The aim is to find which of 8 crystals that contain gallium has a band gap of 1.2 eV, to within 0.1 eV. The band gap is calculated for one candidate at a time with WC in Quantum ESPRESSO. The geometries come from an earlier relaxation with PBEsol.

Known values of mean atomic mass for the candidates are as follows.

| candidate | structure | mean atomic mass (u) |
|---|---|---|
| MgScGaO4 | R3m | 29 |
| ScGaSi2O7 | C2 | 26 |
| GaSb | wurtzite | 96 |
| GaAl3N4 | I-42m | 26 |
| YGa4BN6 | P3m1 | 39 |
| AlGa3In2N6 | P31m | 46 |
| GaInP2 | P-4m2 | 62 |
| GaInS2 | Pmn2_1 | 62 |

Candidates are picked using a trend seen in earlier results for crystals that contain gallium, where a higher mean atomic mass mostly goes with a smaller band gap. The first calculation, for YGa4BN6, gives a band gap of 1.5 eV. The result exceeds the target, so a crystal with a higher mean atomic mass is needed. AlGa3In2N6, with 46 u, gives 1.2 eV. With this result the crystal sought has been found, and the search ends.